## Matching a wanted band gap within crystals that contain tin

Which of 13 crystals that contain tin has a band gap of 1.28 eV, within 0.10 eV? We calculate the band gap one candidate at a time with PBE in Quantum ESPRESSO. The candidates and their volumes per atom, known from earlier calculations, are listed below.

```
candidate,volume per atom (Å³)
MnNi2Sn (Heusler),13.90
ScCoSn (Fmmm),18.01
Hf2TiSnO8 (P2),13.67
MoSnH2O6 (R-3),9.10
TaAlSn2O6 (P4/mmm),12.35
Ge3Sn3N8 (P-6),14.67
SiGe2SnO8 (P2),9.79
ZnGeSn2O4 (Cm),17.07
Sr2TaSnO6 (P4/mmm),14.27
MgSnO3 (R-3),11.71
Sn5Sb (Cm),28.71
Si9SnC2 (P3),17.44
CsSnI3 (P4/mbm),48.93
```

The choice of candidates was guided by earlier results for crystals that contain tin, in which a larger volume per atom mostly came with a smaller band gap.

The first calculation, for SiGe2SnO8, yields 1.87 eV.

To bring the result down, we choose a crystal with a larger volume per atom, ZnGeSn2O4 at 17.07 Å³, which gives 1.31 eV.

The search ends with ZnGeSn2O4, whose result of 1.31 eV meets the target of 1.28 eV, after two runs.